**Finding the pressure that gives AlN (wurtzite) a chosen density**

This search looks for the pressure that gives AlN (wurtzite) a density of 3.263 g/cm³. The tolerance is 0.005 g/cm³. Each run uses PBE in GPAW 26.7.0. Settings are fixed in advance. They are 0, 1.5, 3, 4.5 and 6 GPa, and runs are possible at these only.

The search starts at 0 GPa. The result is 3.179 g/cm³. So far the result is too low. Since pressure raises the density, the search moves to 3 GPa. That run gives 3.227 g/cm³. The change helped but was not enough. A run further on, at 4.5 GPa, gives 3.250 g/cm³. The last two runs define a straight line. It meets the target near 5.3 GPa. The run is made at 6 GPa, the nearest setting, and gives 3.273 g/cm³. 4.5 GPa and 6 GPa are neighbouring settings. The target of 3.263 g/cm³ lies between their results. Neither result is within the tolerance. The closest is 6 GPa, at 3.273 g/cm³. A straight line between the two results reaches the target at about 5.3 GPa.